Which share of Sb replaced by Bi gives Li3Sb (Fm-3m) a volume per atom of 18.4 Å³, within 0.1 Å³? We find out by calculation with PBE in CP2K. Runs are available only at 0, 33.3, 66.7 and 100 %.

We begin at 100 %. The result is 19.5 Å³. The first run used an extreme setting. Its value is too high. Only settings on one side remain. The next run uses 66.7 %. It gives 19.0 Å³. The last two runs define a straight line. That line hits the target at roughly 27 %. The run at 33.3 %, the nearest setting, gives 18.4 Å³. The result is close enough to 18.4 Å³. The search is complete after three runs.